GaAlP2 (P-4m2): adjusting strain along [110] under uniaxial stress to reach a set band gap

To find the strain along [110] under uniaxial stress at which the band gap of GaAlP2 (P-4m2) comes to 1.43 eV within 0.01 eV, we ran PBE calculations in the unnamed code. The possible settings were -2.25, -1.5, -0.75 and 0 %, and runs were restricted to these.

Starting at 0 %, we obtained 1.63 eV. After the first run at the end of the range gave too high a value, the only settings left were on one side of it. We ran -0.75 % next. The result was 1.57 eV. The last two runs, joined by a straight line, pointed to about -2.50 %. The next run was at -2.25 %, the nearest available setting, and gave 1.42 eV. With that, the target was met and the search was closed.

Below, the runs described so far are listed in the order they were carried out.

| strain (%) | band gap (eV) |
|---|---|
| 0 | 1.63 |
| -0.75 | 1.57 |
| -2.25 | 1.42 |